The question addressed here is which of 10 crystals that contain zinc reaches an elastic constant C33 of 77.3 GPa, with a tolerance of 5.0 GPa. It is answered by calculating the elastic constant C33 with PET-OMat-S in UPET 0.3.1, candidate by candidate.

The table below shows the volume per atom of each candidate, as obtained in earlier calculations.

\begin{tabular}{lr}
\hline
candidate & volume per atom (Å³) \\
\hline
Zn6TeS5 (P3m1) & 21.63 \\
K6ZnTe4 (P6\_3mc) & 40.26 \\
MgZnHgTe3 (P3m1) & 33.63 \\
MnZnSeS (R3m) & 18.39 \\
MgZn4Te5 (R3m) & 30.53 \\
ZnCo (P6/mmm) & 14.52 \\
Zn2CdO3 (P6\_3mc) & 13.84 \\
ZnGeP2 (I-42d) & 20.48 \\
Zn2SnS3 (P-3m1) & 19.20 \\
HfZn2Ge (P4/mmm) & 16.57 \\
\hline
\end{tabular}

For crystals that contain zinc, previous results show a tendency for the elastic constant C33 to be lower where the volume per atom is larger. This is used to guide the search. Calculated first, HfZn2Ge gives an elastic constant C33 of 121.6 GPa. With the value too high, Zn6TeS5 is chosen next for its larger volume per atom of 21.63 Å³. The calculation returns 126.2 GPa. The result for Zn6TeS5 moved away from the target, contrary to the rule of thumb, which shows that the volume per atom alone does not decide the outcome. The search continues. With the value too high, MgZn4Te5 is chosen next for its larger volume per atom of 30.53 Å³. The calculation returns 74.6 GPa. This is close enough to the target of 77.3 GPa, and the search concludes with this crystal after three runs.